At which thickness of a film with (010) faces does the electron affinity of PbO2 (Pbcn) reach 7.078 eV, to within 0.010 eV? Calculations with PBEsol in the unnamed code are used to find out. Runs are possible at 5.9, 8.9, 11.9 and 14.8 Å and at no other settings.

The search starts at 14.8 Å. The result there is 7.148 eV. With the first setting already at the limit of the range and its result too high, every remaining candidate lies on one side. Next in line is 8.9 Å, with a result of 7.010 eV. As the target lies between the results for 8.9 Å and 14.8 Å, a run at 11.9 Å, between them, comes next. It gives 7.083 eV. The value lies inside the tolerance, so the search finishes with three runs.